# Setting the pressure to reach a target volume per atom in AuPdSn8 (C222)

This section finds the pressure that gives AuPdSn8 (C222) a volume per atom of 22.99 Å³, within 0.10 Å³. All runs used PBE as implemented in VASP. Only 0, 2, 4 and 8 GPa are available as settings for the runs.

The run at 0 GPa gives 25.63 Å³.

It is known that pressure lowers the volume per atom. The result so far was too high, so the next setting was 2 GPa. This gave 24.77 Å³.

A straight line through the last two runs points to about 6.1 GPa. The run at 8 GPa, the nearest setting, gives 22.95 Å³.

The result is close enough to 22.99 Å³, so no further runs were needed.